**Screening crystals of space group P-3m1 for a chosen value of maximum zone-centre phonon frequency without LO shift**

Among 10 crystals of space group P-3m1, we look for one whose maximum zone-centre phonon frequency without LO shift is 771 cm⁻¹, allowing 20 cm⁻¹. Each candidate's maximum zone-centre phonon frequency without LO shift is calculated in turn using r2SCAN in VASP. Each candidate has already had its volume per atom calculated, and these earlier results are summarised below.

| candidate | volume per atom (Å³) |
|---|---|
| CaMg2As2 | 23.3 |
| Cd3Te2Se | 26.5 |
| Sc3C2Cl | 15.1 |
| TaW2 | 16.5 |
| Sc3C2I | 17.1 |
| Sc2GaInSe6 | 26.1 |
| Sc2BN3 | 9.4 |
| In3Cu2 | 19.2 |
| AlBAs2 | 15.3 |
| CaBe2As2 | 17.7 |

For crystals of space group P-3m1, earlier results indicate that the volume per atom and the maximum zone-centre phonon frequency without LO shift mostly move in opposite directions, with a larger volume per atom going with a lower maximum zone-centre phonon frequency without LO shift. We let this guide the search.

For the first candidate, Cd3Te2Se, the calculation gives 140 cm⁻¹.

The value is too low. A smaller volume per atom should help, so we take Sc2BN3, whose volume per atom is 9.4 Å³, and obtain 766 cm⁻¹.

For Sc2BN3 we obtain 766 cm⁻¹, close enough to 771 cm⁻¹, so the search is complete after two runs.